Among 9 zinc-doped crystals, a crystal with a substitution energy of 1.143 eV, within 0.050 eV, is sought. Candidates are calculated one after another with BEEF-vdW, using VASP.

Values of the distance to the site's neighbours from earlier calculations are available for all candidates and are collected below.

```
candidate  crystal structure                      defect  mean distance to neighbours (Å)
AlNi7                  Fm-3m  Zn-doped, cell of 32 atoms                            2.527
HfNi2Si2              I4/mmm  Zn-doped, cell of 25 atoms                            2.359
TiTaAl2               P4/mmm  Zn-doped, cell of 32 atoms                            2.855
AlCo               CsCl type  Zn-doped, cell of 32 atoms                            2.494
TiAlCu2              Heusler  Zn-doped, cell of 32 atoms                            2.629
Pd9Sn2Bi              P4/mmm  Zn-doped, cell of 24 atoms                            2.847
Rh                       fcc  Zn-doped, cell of 27 atoms                            2.721
V3Cu2                 I4/mmm  Zn-doped, cell of 25 atoms                            2.759
Al2Pt           antifluorite  Zn-doped, cell of 24 atoms                            2.631
```

Earlier results show a trend for zinc-doped crystals: those with a larger distance to the site's neighbours mostly have a lower substitution energy. Candidates are chosen with this in mind.

Beginning with Zn-doped HfNi2Si2, the calculation yields a substitution energy of 1.588 eV.

The result lies above the target. Moving to a larger distance to the site's neighbours, the next candidate is Zn-doped AlCo (2.494 Å), which gives 1.116 eV.

The result matches the target of 1.143 eV within the tolerance, so this crystal is the one sought, found after two runs.